I used PBE in CP2K 2026.2 to find which of 11 crystals that contain arsenic reaches a density of 5.31 g/cm³. The tolerance was 0.07 g/cm³, and each run covered one candidate. This table lists the known mean atomic mass of every candidate.

| candidate | structure | mean atomic mass (u) |
|---|---|---|
| Al2Tl2SbAsP2 | Pm | 90.17 |
| Hf3As2S3 | P-62m | 97.69 |
| CaAgAs | P6_3/mmc | 74.29 |
| Al4In3As3P4 | R3m | 57.22 |
| Sc2Ga2SbAsP2 | Pmm2 | 61.00 |
| Cs2KAsI6 | Fm-3m | 114.12 |
| Ca12As3PN4 | Pm | 39.64 |
| In4SbAs3 | P-43m | 100.73 |
| Al3In3SbAs2P3 | Cm | 65.83 |
| In3AsPN | Imm2 | 77.39 |
| In3BAs2P2 | R3m | 70.88 |

The choice was guided by earlier results for crystals that contain arsenic. In those, a higher mean atomic mass mostly came with a higher density. Al2Tl2SbAsP2 came first. Its density is 5.45 g/cm³. The result is above the target. I moved to a crystal with a lower mean atomic mass, In3AsPN with 77.39 u. It comes out at 5.42 g/cm³. The value is too high. Next came CaAgAs, with a lower mean atomic mass of 74.29 u. That gives 5.34 g/cm³. So this is the crystal that meets 5.31 g/cm³.